## The mean nearest-neighbour distance of Bi2TeSe2 (single layer) as a function of biaxial strain in its plane, and where it meets the target

The question is at which biaxial strain in its plane the mean nearest-neighbour distance of Bi2TeSe2 (single layer) reaches 2.982 Å, to within 0.001 Å. We answer it by calculation with PBE in Quantum ESPRESSO. It is worth stating the constraint explicitly: the only settings available for runs are -1.5, -0.75, 0, +0.75 and +1.5 %.

Starting at 0 %, we find 2.969 Å.

The value so far is too low. Since stretching a crystal usually moves its atoms apart, the next setting should lie on the side this indicates, and so we take +1.5 %, which gives 2.982 Å.

That lies within the tolerance of the target, so the search ends here.